**The uniaxial strain along x at which Ni3Pb2S2 (R-3m) reaches a given volume per atom**

We look for the uniaxial strain along x that brings the volume per atom of Ni3Pb2S2 (R-3m) to 17.05 Å³. A deviation of 0.03 Å³ is allowed. The method is PBEsol, in the unnamed plane-wave code. Runs are possible only at -4.05, -3.8, -0.76 and 0 %.

Start at -4.05 %. The result is 16.51 Å³.

The result is too low. Recall that stretching a crystal usually gives it more volume. We therefore try -3.8 % and get 16.55 Å³.

The last two runs give a straight line. It reaches the target at about -0.67 %. We run at -0.76 %, the nearest setting, and get 17.07 Å³.

That is close enough. The search took three runs.